# Which of the crystals of space group P3_121 that contain oxygen meets a target longitudinal speed of sound?

Among 8 crystals of space group P3_121 that contain oxygen, we seek one with a longitudinal speed of sound of 3.1 km/s to within 0.2 km/s, calculating the longitudinal speed of sound with MACE-MPA-0 in MACE 0.3.16 for one candidate at a time. Previously computed values of the volume per atom are collected for all candidates in the following table.

```
candidate  volume per atom (Å³)
SiO2                      13.37
GaSbO4                    16.10
InNO4                     10.58
HgO                       18.07
CaLi2SiO4                 11.15
NiPO4                     14.30
GeO2                      14.37
GaBiO4                    16.48
```

Among crystals of space group P3_121 that contain oxygen, previous calculations show that a larger volume per atom generally accompanies a lower longitudinal speed of sound. The selection is informed by this correlation.

The first candidate, SiO2, gives a longitudinal speed of sound of 6.1 km/s. As this exceeds the target, a crystal with a larger volume per atom is chosen next: HgO, with 18.07 Å³, which gives 2.2 km/s. A linear estimate from the last two results suggests that the target corresponds to a volume per atom near 16.99 Å³. The nearest remaining candidate is GaBiO4, with 16.48 Å³, which yields 2.3 km/s. With the value too low, a smaller volume per atom is sought, and GaSbO4 (16.10 Å³) is selected. It returns 3.1 km/s. The target is reproduced within the tolerance, and this crystal is accordingly selected.